### The pressure at which KScSn2O6 (Amm2) reaches the volume per atom I was after

Using LDA in VASP 6.6.1, I looked for the pressure at which the volume per atom of KScSn2O6 (Amm2) equals 12.781 Å³ to within 0.070 Å³. I could only run the calculations at 0, 4, 8 and 16 GPa, so the answer has to come from those settings.

I began with 0 GPa, which gives 12.936 Å³. So far the value was too high. It is well established that pressure lowers the volume per atom, so the next setting to try was 8 GPa, and it gave 12.305 Å³. 0 GPa and 8 GPa lie on either side of the target, so 4 GPa is the natural next step. It gives 12.598 Å³. In the end no setting did the job. 0 GPa and 4 GPa are neighbours in the range, and the target of 12.781 Å³ lies between their results, but neither lands within the tolerance. The closer of the two is 0 GPa, with 12.936 Å³. A straight line between them would reach the target at about 1.8 GPa.